For Al2AsP (P3m1), the density depends on biaxial strain in the (0001) plane. The aim is a value of 2.86 g/cm³, within 0.01 g/cm³. The calculations are done with PBE in CP2K. The settings at which a calculation may be performed are restricted to 0, +1.2, +2.4 and +3.6 %.

The first run is at 0 %. It gives 3.00 g/cm³. So far the result was too high. It is known that stretching a crystal usually lowers its density. That pointed to +2.4 % as the next setting. The run gave 2.89 g/cm³. The last two runs give a straight line. That line hits the target at roughly +3.1 %. So the next run is at +3.6 %. It yields 2.84 g/cm³. The search ends without a match. +2.4 % and +3.6 % are neighbouring settings. Their results bracket 2.86 g/cm³. Both miss the tolerance. +3.6 % comes closest, with 2.84 g/cm³. Linear interpolation puts the target at about +3.1 %.

Below is a summary of all runs. They follow the order in which they were carried out.

| strain (%) | density (g/cm³) |
|---|---|
| 0 | 3.00 |
| 2.4 | 2.89 |
| 3.6 | 2.84 |